Among 11 crystals that contain tin, the one sought has an effective hole mass of 1.28 mₑ, allowing 0.04 mₑ. Its effective hole mass is obtained candidate by candidate with rev-vdW-DF2 in VASP. The table lists the minimum direct gap for each candidate, known from earlier calculations.

```
candidate         minimum direct gap (eV)
Zn5Sn3TeSe7 (Pm)                      1.4
NbSn2SbO6 (Amm2)                      1.3
ZrPt2SnS8 (P2)                        1.3
CdSnP2S6 (R-3)                        1.4
PtSnSe2S2 (Pm)                        0.7
GeSnBi4S8 (C2/m)                      0.6
ZnSnSe2 (R3m)                         0.8
SnPbO2 (Pma2)                         1.9
ZrSnSe3S (P3m1)                       0.9
SnCl2 (Pnma)                          3.3
PtSn4S10 (P-3m1)                      1.5
```

Within crystals that contain tin, earlier results link a larger minimum direct gap to a larger effective hole mass in most cases, which guides the choice of candidates.

For PtSnSe2S2, the first candidate, the calculation gives 0.34 mₑ. Since the result falls short of the target, SnPbO2 follows, its minimum direct gap being larger at 1.9 eV. The result is 1.25 mₑ. That value meets the target of 1.28 mₑ, so this crystal is the one looked for.